This section records a search among 14 crystals that contain tin for one with a volume per atom of 18.29 Å³, within 0.80 Å³. Each candidate was calculated in turn with r2SCAN in VASP 6.6.1.

The table below gives the known mean atomic mass of every candidate.

```
candidate     structure  mean atomic mass (u)
SrHf2SnO6          Amm2                 65.93
BaZr2SnO6         I-42m                 53.45
SnO2               Fddd                 50.24
InCuAgSn         Pmn2_1                101.24
HfSnO4         P2_12_12                 60.20
SrSn2Sb2          P-3m1                113.71
SiGe2Sn           P-4m2                 73.01
SnTe          NiAs type                123.16
In2Ag2Au3Sn3         Pm                139.24
HfCd4SnO8          P2/m                 62.49
Ge2SnS2O4            P1                 43.57
TiSn3Se8           R-3m                 86.31
Sn5Te4           I4/mmm                122.66
IrSn          NiAs type                155.47
```

For crystals that contain tin, earlier results indicate that a higher mean atomic mass mostly goes with a larger volume per atom, and I chose the candidates with this in mind. My first calculation was for SnO2. The result is 22.96 Å³. Since the result is too high, the next candidate has a lower mean atomic mass. I chose Ge2SnS2O4 (43.57 u), which gives 17.87 Å³. So this is the crystal that the search was meant to find, reached after two runs.